## Finding the pressure that gives TiGeO3 (Amm2) a chosen density

The question here is at which pressure the density of TiGeO3 (Amm2) reaches 5.0 g/cm³, within 0.1 g/cm³. We answer it with MACE-MPA-0 calculations in MACE. The settings we can run are 0, 4, 8 and 16 GPa, and those are the only ones available to us.

Starting at 0 GPa, we get 4.5 g/cm³. Here the physics tells us where to go: pressure raises the density. Our value is too low, so we step to 4 GPa and get 4.6 g/cm³.

The linear estimate from the last two runs is about 20.0 GPa. We take 16 GPa, the nearest setting we have, which gives 5.0 g/cm³. This result is close enough to the target of 5.0 g/cm³, which ends the search.

Laid out in order, the runs look like this.

| pressure (GPa) | density (g/cm³) |
|---|---|
| 0 | 4.5 |
| 4 | 4.6 |
| 16 | 5.0 |